The aim is to find, among 9 crystals that contain tantalum, one with a volume per atom of 11.466 Å³ within 0.300 Å³. Candidates are calculated one by one using MACE-MPA-0 in MACE. The candidates, with their known values of mean atomic mass, are as follows.

```
candidate              mean atomic mass (u)
HfTaV2Si4 (Pmmm)                         72
CaTa2O6 (P4_2/mnm)                       55
TaNbSe5 (Pm)                             96
TaNb2W2 (I4/mmm)                        147
TiTaSi (half-Heusler)                    86
ScTaPt2 (Amm2)                          154
Ta5NbC6 (Cmmm)                           89
Mg2TaSb3O12 (Cmm2)                       44
Hf2Ti2TaN5 (Imm2)                        70
```

Earlier results for crystals that contain tantalum show that those with a higher mean atomic mass mostly have a larger volume per atom, and this guides the choice of the next candidate.

For the first candidate, TaNb2W2, the result is 17.318 Å³.

As the value exceeds the target, a crystal with a lower mean atomic mass is chosen next. This is TaNbSe5, at 96 u, and the result is 28.251 Å³.

This goes against expectation: TaNbSe5 brings the value further from the target, so factors other than the mean atomic mass play a part. The search proceeds. As the value exceeds the target, a crystal with a lower mean atomic mass is chosen next. This is Mg2TaSb3O12, at 44 u, and the result is 11.649 Å³.

This crystal meets the target of 11.466 Å³, which concludes the search after three runs.